Biaxial strain in the (0001) plane needed to reach a target mean nearest-neighbour distance in SnSeS (P6_3mc)

For SnSeS (P6_3mc), the question is which biaxial strain in the (0001) plane gives a mean nearest-neighbour distance of 2.6885 Å, within 0.0020 Å. Calculations with PBE+D3, run in CP2K, are used to answer it. The data set covers the settings -1.5, -0.75, 0, +0.75 and +1.5 % and no others.

Run one is made at 0 %. It gives 2.6713 Å. Because stretching a crystal usually moves its atoms apart, a result that is too low tells us which side to search on. The next run uses +1.5 % and gives 2.6887 Å. This is within the tolerance, so the search ends here. Between the calculated points, an interpolation places exactly 2.6885 Å at roughly +1.483 %.